# Exercise: adjusting the number of layers to set the electron affinity of WS2 (P6_3/mmc)

The task is to find the number of layers at which WS2 (P6_3/mmc) has an electron affinity of 3.72 eV, within 0.01 eV. The calculations are carried out with PBE+D3(BJ) in VASP. The set of available settings is limited to 1, 2, 3 and 4 layers.

Starting at 2 layers, we obtain 3.88 eV.

This lies above the target, and one point alone does not tell us which way to move. At 3 layers we obtain 3.97 eV.

The last step went the wrong way, so the next run is on the other side, at 1 layer. It gives 3.73 eV.

The target of 3.72 eV is met within the tolerance, and the search ends here.